# Crystals that contain bismuth screened by volume per atom

Calculations with RPBE in VASP 6.6.1 are used to find which of 9 crystals that contain bismuth has a volume per atom of 27.9 Å³. Candidates are taken one by one, and a deviation of up to 0.3 Å³ is accepted.

The table below gives the mean atomic mass of each candidate, known in advance.

| candidate | structure | mean atomic mass (u) |
|---|---|---|
| GaBi | rock salt | 139.35 |
| BiTe | rock salt | 168.29 |
| Na3Bi | P6_3/mmc | 69.49 |
| BiS | CsCl type | 120.52 |
| BiTe | R-3m | 168.29 |
| TlBi2 | P6/mmm | 207.45 |
| InBi | P4/nmm | 161.90 |
| SrBi3 | Cu3Au type | 178.64 |
| Pd2Bi2Te | R-3m | 151.68 |

Among crystals that contain bismuth, a higher mean atomic mass mostly goes with a larger volume per atom, according to earlier results. The search uses this as a guide.

1. BiTe (rock salt) is calculated first. The result is 35.5 Å³.
2. Since the value is too high, BiS is chosen next for its lower mean atomic mass, 120.52 u. It gives 23.9 Å³.
3. By a linear estimate from the last two results, the target lies near a mean atomic mass of 136.99 u. The closest candidate left is GaBi (139.35 u). It gives 27.9 Å³.

This crystal meets the target, which ends the search after three runs.